### Finding the strain along a shortest lattice vector under uniaxial stress that gives ZrHf3Se8 (single layer) a chosen mean nearest-neighbour distance

Using PET-MAD-S 1.6 in UPET, we look for the strain along a shortest lattice vector under uniaxial stress that brings the mean nearest-neighbour distance of ZrHf3Se8 (single layer) to 2.673 Å, within 0.001 Å. We treat the settings as a discrete list: 0, +1.5, +3 and +6 %. A run at any value outside this list is not possible.

At +6 %, our first run yields 2.661 Å. Our first choice is the setting at one end of the range, and the result is too low. Only one side is left to search. We continue with +3 %, which gives 2.669 Å. If we draw a straight line through the last two results, it hits the target near +1.5 %. At +1.5 %, the nearest setting, we obtain 2.671 Å. We fit a straight line to the last two runs and read off about 0.0 %. The run at 0 %, nearest to that, gives 2.673 Å. This hits the target. The answer is 0 %, with 2.673 Å.